# Formation energy of crystals that contain molybdenum: search for a target value

The aim was to find which of 13 crystals that contain molybdenum had a formation energy of -0.50 eV/atom, within 0.06 eV/atom. The formation energy was calculated for one candidate at a time with PET-MAD-S 1.6 in UPET 0.3.1. Each candidate's mean nearest-neighbour distance, known from previous calculations, is shown in the table below.

```
candidate	structure	mean nearest-neighbour distance (Å)
Hf2NbMoN4	P-6m2	2.205
MoSn2	P6_222	2.876
Hf3MoN4	Cmmm	2.228
Ta2MoC3	C2/m	2.184
TiMo	Pmm2	2.668
WMo3N4	Fmm2	2.168
NbMoTe3	P2_1/m	2.725
Al2WMoN4	P3m1	1.905
MoB2	P6_3/mmc	1.938
NbMo3C2N2	Pm	2.168
Nb3AlPtMo3	Pmm2	2.572
Zr2TiMoN4	P2/m	2.186
W2Mo	Cmmm	2.738
```

The choice was guided by earlier results for crystals that contain molybdenum, in which a larger mean nearest-neighbour distance mostly went with a higher formation energy.

The calculation for NbMo3C2N2, taken first, gave -0.40 eV/atom. The value was above the target. A smaller mean nearest-neighbour distance was needed, and MoB2, at 1.938 Å, gave -0.46 eV/atom. This crystal met the target within the tolerance, so the search ended here.